This section searches 11 films with (10-11) faces for a surface energy of 1.87 J/m², with a tolerance of 0.04 J/m². The surface energy is calculated for each candidate in turn, with EAM in LAMMPS.

The table below lists the mean nearest-neighbour distance of every candidate, taken from earlier calculations.

```
candidate	crystal structure	film	mean nearest-neighbour distance (Å)
FeCu4(10-11)	R-3m	4.4 Å	2.42
Fe2Ni3(10-11)	R-3m	6.4 Å	2.42
Al4Ni(10-11)	R-3m	4.9 Å	2.60
Co2Ni2Cu(10-11)	R-3m	4.2 Å	2.42
Al(10-11)	P6_3/mmc	7.8 Å	2.79
Ag3Au2(10-11)	R-3m	9.9 Å	2.77
Ag6Au7(10-11)	R-3m	13.9 Å	2.73
AlCu(10-11)	R-3m	9.6 Å	2.44
Cu3Pd2(10-11)	R-3m	4.7 Å	2.47
Re(10-11)	P6_3/mmc	8.7 Å	2.71
AgAu(10-11)	R-3m	10.1 Å	2.79
```

Among films with (10-11) faces, a larger mean nearest-neighbour distance has mostly gone with a lower surface energy in earlier results, and the search uses this as a guide. The first candidate is Al4Ni(10-11), with a surface energy of 1.14 J/m². Too low, so Fe2Ni3(10-11) is tried next, with a smaller mean nearest-neighbour distance of 2.42 Å. Its result is 1.86 J/m². This crystal is the one that was looked for, so the search ends after two runs.